Among 8 point defects in crystals that contain mercury, one with a change in volume per atom of -1.49 %, within 0.10 %, is wanted. The calculations are done with PET-OMat-S in UPET 0.3.1, candidate by candidate.

The distance to the site's neighbours of each candidate is known from earlier calculations and is listed below.

\begin{tabular}{lrrr}
\hline
candidate & crystal structure & defect & mean distance to neighbours (Å) \\
\hline
Cd4Hg2Se5S & P3m1 & I-doped, cell of 36 atoms & 3.08 \\
ZnCd2HgS4 & P3m1 & Al-doped, cell of 32 atoms & 2.31 \\
Ag5Hg & P3m1 & 2.5\% Au & 2.96 \\
Zn2Cd2HgS5 & R3m & Se-doped, cell of 30 atoms & 2.57 \\
CdHg2Te2Se & P3m1 & As-doped, cell of 24 atoms & 2.64 \\
MgZn2Hg2Te5 & I-4m2 & Au-doped, cell of 50 atoms & 2.77 \\
Cd3HgS4 & P-43m & Au-doped, cell of 32 atoms & 2.50 \\
CaHfCu7Hg3 & Pm & 7.14\% Ag & 2.79 \\
\hline
\end{tabular}

Among point defects in crystals that contain mercury, earlier results suggest that the change in volume per atom is mostly larger when the distance to the site's neighbours is larger. The search makes use of this trend. The search starts with I-doped Cd4Hg2Se5S, which gives 2.02 %. That is too high. Moving to a smaller distance to the site's neighbours, we take Al-doped ZnCd2HgS4, whose distance to the site's neighbours is 2.31 Å. Its result is -1.49 %. Since this is close enough to -1.49 %, we have found the crystal and stop here after two runs.